The aim was to find, among 10 crystals that contain caesium, a crystal whose Debye temperature is 98 K to within 5 K. Each candidate was calculated separately using PET-MAD-S 1.6 in UPET. The table below gives the volume per atom of the candidates, taken from earlier calculations.

| candidate | structure | volume per atom (Å³) |
|---|---|---|
| Cs2SnI6 | Fm-3m | 44.926 |
| Cs2CdPbH6 | Fm-3m | 17.400 |
| Cs3HBr2 | P-6m2 | 43.507 |
| CsKPt4Se6 | R3m | 27.574 |
| Cs3RbCl4 | Im-3m | 34.482 |
| Cs2HgTeS | Pmc2_1 | 42.828 |
| CsNaGeBr6 | F-43m | 35.695 |
| CsRb2KZr2F12 | P3m1 | 17.532 |
| CsHgCl3 | cubic perovskite | 30.237 |
| Cs3Br2Cl | P-6m2 | 46.388 |

Earlier results for crystals that contain caesium show that those with a larger volume per atom mostly have a lower Debye temperature, and this is used to guide the choice of candidates.

For the first candidate, CsKPt4Se6, the Debye temperature comes out as 151 K. The value is too high. Moving to a larger volume per atom, the next candidate was CsNaGeBr6, with 35.695 Å³, and it gave 134 K. Since the result is above the target, I chose a crystal with a larger volume per atom, namely Cs2HgTeS (42.828 Å³), which gave 101 K. That matches the target of 98 K, so this crystal is the one looked for.